**Search among crystals of space group P3m1 that contain carbon for a target volume per atom**

Search over 11 crystals of space group P3m1 that contain carbon for a volume per atom of 11.191 Å³, to within 0.100 Å³. Calculations: r2SCAN-L in VASP, one crystal at a time.

Each candidate's mean atomic mass, known beforehand, is listed below.

| candidate | mean atomic mass (u) |
|---|---|
| HfTa2SiC4 | 77.06 |
| Zr2HfSiC4 | 54.63 |
| WMoSi2C4 | 48.00 |
| ZrTa2SiC4 | 66.16 |
| TaWSi2C4 | 58.63 |
| HfMoSi2C4 | 47.33 |
| VMoSi2C4 | 31.39 |
| HfV2SiC4 | 44.56 |
| HfTi2SiC4 | 43.79 |
| VWSi2C4 | 42.37 |
| NbWSi2C4 | 47.62 |

Past results for crystals of space group P3m1 that contain carbon: where the mean atomic mass is higher, the volume per atom is mostly larger too. Choosing candidates on that basis.

For Zr2HfSiC4, taken first, the calculated volume per atom is 14.796 Å³. The value is too high, so the next pick has a lower mean atomic mass. VMoSi2C4, with 31.39 u, gives 11.181 Å³. Match found: this is the crystal that was looked for. Search closed.